Candidate by candidate, MACE-MPA-0 calculations in MACE test 11 crystals of space group Pm that contain selenium for a mean nearest-neighbour distance within 0.0100 Å of 2.6629 Å.

For each candidate, the table lists the mean atomic mass, which is known beforehand.

| candidate | mean atomic mass (u) |
|---|---|
| Mg2Hg2TeSe3 | 101.79 |
| Pb2TeSe | 155.24 |
| MgZn3Te2Se2 | 79.20 |
| Mg2Zn2Te3Se | 80.14 |
| BaZnSeO | 74.42 |
| Ge6Sn2TeSe7 | 84.60 |
| In4Te2SeS | 103.19 |
| MgZnCd2Se4 | 78.80 |
| Na10In2Se7S | 52.22 |
| MgZn3Se3S | 61.18 |
| Mg3Zn5Se4S4 | 52.75 |

For crystals of space group Pm that contain selenium, earlier results link the two properties: where the mean atomic mass is higher, the mean nearest-neighbour distance is mostly larger too. That pattern steers the search. We begin with MgZn3Te2Se2, which gives 2.5575 Å. Too low. We turn to Ge6Sn2TeSe7, whose mean atomic mass is higher at 84.60 u, and obtain 2.7119 Å. Since the value lies above the target, we choose Mg2Zn2Te3Se for its lower mean atomic mass, 80.14 u. Its result is 2.6571 Å. This is the crystal the search is after, found after three runs.